Question: which of 12 barium-doped crystals reaches a change in volume per atom of 2.336 %, within 0.200 %? Candidates are taken one by one and calculated with r2SCAN in the unnamed plane-wave code.

Here are the distances to the site's neighbours of all candidates, taken from earlier calculations.

```
candidate  crystal structure                      defect  mean distance to neighbours (Å)
KCaCO3F                P-6m2  Ba-doped, cell of 28 atoms                             2.76
ThAu                    Cmcm  Ba-doped, cell of 24 atoms                             3.33
SrHfO3                I4/mcm  Ba-doped, cell of 40 atoms                             2.83
SrYCoO4                 I4mm  Ba-doped, cell of 35 atoms                             2.69
Cs2MnTe2                C2/c  Ba-doped, cell of 30 atoms                             3.87
CaWO4                 I4_1/a  Ba-doped, cell of 24 atoms                             2.65
Y2ScGaN4                 R3m  Ba-doped, cell of 32 atoms                             2.60
K4ZnP2                  R-3m  Ba-doped, cell of 28 atoms                             3.68
SrCa5                   C2/m  Ba-doped, cell of 36 atoms                             4.04
LaPd2Ge2              I4/mmm  Ba-doped, cell of 25 atoms                             3.40
LaRu3Si2              P6/mmm  Ba-doped, cell of 54 atoms                             3.43
CaPdBN                P4/nmm  Ba-doped, cell of 64 atoms                             2.78
```

To choose among the candidates, we use what earlier results show for barium-doped crystals: a larger distance to the site's neighbours mostly comes with a smaller change in volume per atom.

The first candidate is Ba-doped LaRu3Si2, with a change in volume per atom of 0.534 %.

That is below the target, so the next candidate has a smaller distance to the site's neighbours: Ba-doped SrHfO3, at 2.83 Å. It gives 0.849 %.

Since the value lies below the target, we take Ba-doped Y2ScGaN4, whose distance to the site's neighbours is smaller at 2.60 Å. Its result is 5.019 %.

A linear estimate through the last two points gives a distance to the site's neighbours of about 2.75 Å. The remaining crystal closest to that is Ba-doped KCaCO3F, at 2.76 Å. It comes out at 2.501 %.

So this crystal meets the target 2.336 %, and no further candidates need to be checked.